# Screening crystals that contain fluorine by band gap

We ask which of 15 crystals that contain fluorine has a band gap of 3.45 eV, within 0.30 eV. We compute the band gap for one candidate at a time with PBEsol in VASP.

The following table lists the volume per atom of every candidate from earlier calculations.

| candidate | structure | volume per atom (Å³) |
|---|---|---|
| SrTlF3 | cubic perovskite | 20.7 |
| MgF2 | Pa-3 | 10.0 |
| KMgF3 | R-3m | 12.7 |
| CsSnF3 | cubic perovskite | 21.0 |
| KMgF3 | P4/mmm | 12.7 |
| MnF2 | rutile | 13.0 |
| CsRb2MoF6 | Fm-3m | 21.7 |
| HgF2 | fluorite | 14.2 |
| NaF | CsCl type | 11.1 |
| PbF2 | Pnma | 15.7 |
| NaF | rock salt | 12.4 |
| LaF2 | P1 | 19.0 |
| Cs2BrF | R-3m | 35.0 |
| Na2GaTlF6 | Fm-3m | 17.3 |
| H4NF | P6_3mc | 9.9 |

In earlier results for crystals that contain fluorine, a larger volume per atom usually accompanies a smaller band gap. Candidates are chosen with this in mind.

The search begins with CsSnF3. Its band gap is 1.36 eV. Since the value is below the target, we try PbF2, with a smaller volume per atom of 15.7 Å³. This gives 4.22 eV. By a linear estimate, the target corresponds to a volume per atom of about 17.1 Å³. Na2GaTlF6, at 17.3 Å³, is the nearest remaining choice. It yields 3.39 eV. With this result inside the tolerance, the search identifies this crystal and stops.